Here is how I searched 14 films that contain carbon for an ionisation energy of 5.38 eV, to within 0.20 eV. Each candidate was calculated separately with r2SCAN in VASP 6.6.1.

Here is the band gap for each candidate, taken from earlier calculations:

```
candidate        crystal structure             film  band gap (eV)
SiGe2C(11-20)                 P3m1            3.5 Å          0.176
HfSiC2(11-20)                 P3m1           10.1 Å          1.548
LaCO(010)                     C2/m            7.9 Å          3.238
Rb2PdC2(11-20)               P-3m1           10.7 Å          1.321
CaCd2C3N6(010)                C2/m           16.0 Å          2.875
SiC(10-10)                  P6_3mc  5.4 Å, H-capped          3.588
Ba2Li2CS(11-20)              P-6m2            8.3 Å          0.290
ZrSiC2(10-10)               P6_3mc            5.7 Å          0.165
Ge5C(11-20)                   P3m1            3.8 Å          0.533
KCSN(010)                     Pbcm           16.4 Å          4.631
MgC2(001)                   I4/mmm            8.4 Å          2.964
Si3Ge2C(11-20)                P3m1            3.6 Å          0.773
SrC2(110)                   I4/mmm           14.6 Å          2.010
Rb2PtC2(11-20)               P-3m1            5.5 Å          0.688
```

I chose with one rule in mind: for films that contain carbon, earlier results show the band gap and the ionisation energy mostly rise together, so a larger band gap points to a higher ionisation energy.

1. For MgC2(001), my first calculation, I got 7.06 eV.
2. That was too high. I tried HfSiC2(11-20) next, with a band gap of 1.548 eV, which is smaller, and found 3.84 eV.
3. A straight line through the last two results puts the target at a band gap of about 2.225 eV. Of the crystals left, SrC2(110) comes nearest (2.010 eV), and it gave 4.84 eV.
4. Too low. Next I took CaCd2C3N6(010), whose band gap is larger (2.875 eV), and got 5.40 eV.

So this is the crystal I was looking for, and I stopped after four runs.